Screening of films with (10-10) faces for a prescribed ionisation energy

From 10 films with (10-10) faces, a crystal with an ionisation energy of 6.80 eV, within 0.07 eV, is to be found. Candidates are calculated singly with HSE06@PBE in GPAW 26.7.0. The crystal structures were relaxed with r2SCAN before these calculations.

Values of band gap already calculated for the candidates are collected in the following table.

| candidate | crystal structure | film | band gap (eV) |
|---|---|---|---|
| BeS(10-10) | wurtzite | 11.8 Å | 4.52 |
| KBiS2(10-10) | R-3m | 7.2 Å | 1.05 |
| Al2GaB3N6(10-10) | P31m | 4.3 Å | 3.22 |
| ZnTe(10-10) | P6_3mc | 7.4 Å | 2.25 |
| MgZn2Cd3O6(10-10) | P31m | 5.1 Å | 2.79 |
| GaAs(10-10) | wurtzite | 10.3 Å | 1.64 |
| ZnS(10-10) | wurtzite | 6.6 Å | 3.55 |
| CsICl2(10-10) | R-3m | 7.2 Å | 3.33 |
| MgS(10-10) | P6_3mc | 3.5 Å | 2.13 |
| MgTe(10-10) | P6_422 | 14.2 Å | 2.41 |

Among films with (10-10) faces, a larger band gap has mostly been found together with a higher ionisation energy in earlier calculations, and the search is guided accordingly.

The search starts with BeS(10-10), for which 7.01 eV is obtained.

This is too high, so a crystal with a smaller band gap is taken next: ZnS(10-10), with 3.55 eV. It gives 6.80 eV.

With two runs made in total, this crystal is identified as the one sought.